# Selection of crystals of space group R3m by mean nearest-neighbour distance

To find which of 15 crystals of space group R3m came to a mean nearest-neighbour distance of 2.369 Å, within 0.020 Å, candidates were calculated singly in VASP with PBE.

The following table gives the known mean atomic mass of each candidate.

```
candidate    mean atomic mass (u)
In7As3P4                     82.3
MgGeBiP                      84.2
AlGa6P7                      47.3
ZrCoSi2Ge2                   58.6
Al7As5P2                     44.7
Hg3Pb5Se4S4                 130.1
GaCu3Ag3Sb                   88.2
ZrWBC                        74.5
K2RuBr3Cl3                   58.4
VSi2B                        29.5
AlGa3AsP3                    50.5
HfTi3As3C                    69.9
GeSe                         75.8
Zn4HgS5                      62.2
GaSbN2                       54.9
```

For crystals of space group R3m, earlier results indicated that the mean nearest-neighbour distance was mostly larger where the mean atomic mass was higher. This rule guided the search.

The search began with In7As3P4, which gave 2.602 Å. Too high. The search moved to a lower mean atomic mass and chose GaSbN2, at 54.9 u, which gave 2.030 Å. Drawing a straight line through the previous two results pointed to a mean atomic mass of about 71.1 u. Among those left, HfTi3As3C (69.9 u) was closest. Its result was 2.473 Å. The straight line through the last two points reached the target at a mean atomic mass near 66.4 u. The next candidate was therefore Zn4HgS5, whose mean atomic mass is 62.2 u. It gave 2.375 Å. The search ended here, since this was the crystal that had been sought.